### Biaxial strain in the (110) plane as a control on the Fermi velocity of MnFeNiPt (P4mm)

For MnFeNiPt (P4mm), the question is which biaxial strain in the (110) plane yields a Fermi velocity of 3.36 ×10⁵ m/s within 0.02 ×10⁵ m/s. Calculations with PBEsol, carried out in FLEUR, provide the answer. No settings other than -2.4, -1.6, -0.8 and 0 % were considered in the runs.

The first run, at -0.8 %, gives 3.46 ×10⁵ m/s. This is too high, and a single run does not show which way to go, so a second run is made at -2.4 %. It gives 3.22 ×10⁵ m/s.

The last two runs, joined by a straight line, point to roughly -1.47 %. At -1.6 %, the closest setting available, the value is 3.35 ×10⁵ m/s. That result is close enough to the target, so no further runs are needed. In total the search took three runs.